# Finding the strain along [0001] under uniaxial stress that gives ScGeSb3S7 (P3m1) a chosen volume per atom

For ScGeSb3S7 (P3m1), we search for the strain along [0001] under uniaxial stress at which the volume per atom equals 23.30 Å³ within 0.02 Å³. All runs use rVV10 in VASP 6.6.1. Runs are possible at -3, -2, -1 and 0 %, and at no other setting.

The search begins at −2 %, which gives 23.44 Å³.

The current result is too high. We use the fact that stretching a crystal usually gives it more volume and choose −3 % as the next setting. This run gives 23.31 Å³.

The search ends at −3 %, where the value of 23.31 Å³ meets the target, after two runs.